This section searches 8 crystals that contain tin for one with a maximum zone-centre phonon frequency without LO shift of 118 cm⁻¹. A deviation of 10 cm⁻¹ is allowed. Each candidate is calculated separately with PET-OMat-S in UPET 0.3.1. Each candidate has a known mean atomic mass. These values are given below.

| candidate | structure | mean atomic mass (u) |
|---|---|---|
| PdPt2Sn6 | P-3m1 | 134.3 |
| GeSn2S3 | P-3m1 | 67.7 |
| CaSn3 | Cu3Au type | 99.1 |
| Pd3Pt2Ge2Sn3 | P3m1 | 121.1 |
| Ge2Sn3 | P4/mbm | 100.3 |
| Y2NiSnS6 | P-6m2 | 54.8 |
| InCu9Sn2 | P-6m2 | 77.0 |
| GeSn3C2 | Pm | 75.5 |

The choice of candidate follows earlier results. For crystals that contain tin, the maximum zone-centre phonon frequency without LO shift mostly falls as the mean atomic mass rises.

The first candidate is CaSn3. Its maximum zone-centre phonon frequency without LO shift comes out as 171 cm⁻¹. The last result is above the target. So I looked for a higher mean atomic mass. Ge2Sn3 has a mean atomic mass of 100.3 u and gives 119 cm⁻¹. Ge2Sn3 gives 119 cm⁻¹, which is close enough to 118 cm⁻¹. The whole search used two runs.